For TiS (WC type), the share of Ti replaced by Hf is varied until the density of states near the Fermi level reaches 0.304 states/eV per atom within 0.004 states/eV per atom. Each run is a PBEsol calculation in VASP. No values are stored for settings other than 0, 12.5, 50, 75 and 100 %.

At 75 %, the starting run gives 0.175 states/eV per atom. At this point the value is too low. To find out which way to go, a run at 100 % is added, and it gives 0.116 states/eV per atom. The last two runs, joined by a straight line, point to about 20 %. The nearest setting available is 12.5 %, and it gives 0.296 states/eV per atom. Moving the same way, only further, the next run is at 0 % and gives 0.318 states/eV per atom. Neither 0 % nor 12.5 % gives a result within the tolerance, even though these neighbouring settings enclose the target of 0.304 states/eV per atom. The better of the two is 12.5 %, at 0.296 states/eV per atom. A linear estimate between them puts the target at about 8 %.